**Finding the strain along [1-100] under uniaxial stress that gives Ti2CN (R-3m) the wanted volume per atom**

I want to find the strain along [1-100] under uniaxial stress at which the volume per atom of Ti2CN (R-3m) reaches 9.95 Å³, within 0.01 Å³, using PBE calculations in VASP. Runs are possible at -2.4, -1.2, 0, +1.2 and +2.4 % and at no other setting.

At 0 % the result is 9.88 Å³. The current value is too low, and stretching a crystal usually gives it more volume. That points me to +1.2 %, which came out at 9.95 Å³. This is within tolerance, so the search ends after two runs.